Of 12 crystals of space group P3m1 that contain selenium, which reaches a band gap of 0.26 eV, within 0.06 eV? Calculations with PBEsol+D3 in SIESTA answer this, one candidate at a time.

Values of the mean nearest-neighbour distance, taken from earlier calculations, are listed for all candidates.

\begin{tabular}{lr}
\hline
candidate & mean nearest-neighbour distance (Å) \\
\hline
In4TeSe2S & 2.6703 \\
Ga2In2Se3S & 2.5359 \\
CdHgSeS & 2.5252 \\
Al4Te2SeS & 2.5234 \\
Zn3Te2Se & 2.5333 \\
MgCd3Se2S2 & 2.5123 \\
Cd2SeS & 2.5506 \\
Hg2SeS & 2.5781 \\
Zn2SeS & 2.3598 \\
Ga2TeSe & 2.5027 \\
MgZn3Se2S2 & 2.3674 \\
MgCdSe2 & 2.5674 \\
\hline
\end{tabular}

The choice is guided by earlier results for crystals of space group P3m1 that contain selenium: a larger mean nearest-neighbour distance usually comes with a smaller band gap. First candidate: Ga2In2Se3S. Its band gap comes out as 0.38 eV. The value lies above the target, so Cd2SeS is chosen for its larger mean nearest-neighbour distance, 2.5506 Å. It yields 0.85 eV. The result for Cd2SeS moved away from the target, against the rule of thumb, so mean nearest-neighbour distance is not all that counts. To bring the value down we choose a larger mean nearest-neighbour distance: In4TeSe2S has 2.6703 Å and gives 0.22 eV. That is close enough to the target, and this crystal is the one looked for.